Target: a mean nearest-neighbour distance of 1.837 Å for ZrSiO4 (I-4m2), within 0.001 Å. Calculations with PBE in GPAW 26.7.0 search over biaxial strain in the (001) plane. Only the settings -3.6, -2.4, -1.2 and 0 % are available for runs.

A first calculation at 0 % yields 1.850 Å. The value so far is too high. Since stretching a crystal usually moves its atoms apart, the next run uses -2.4 %, which gives 1.840 Å.

The last two runs, joined by a straight line, point to about -3.1 %. -3.6 % is the closest available and gives 1.836 Å. That meets the target of 1.837 Å within tolerance. The search stops here, after three runs.

Table of runs, in order of execution:

```
strain (%)  mean nearest-neighbour distance (Å)
0                                         1.850
-2.4                                      1.840
-3.6                                      1.836
```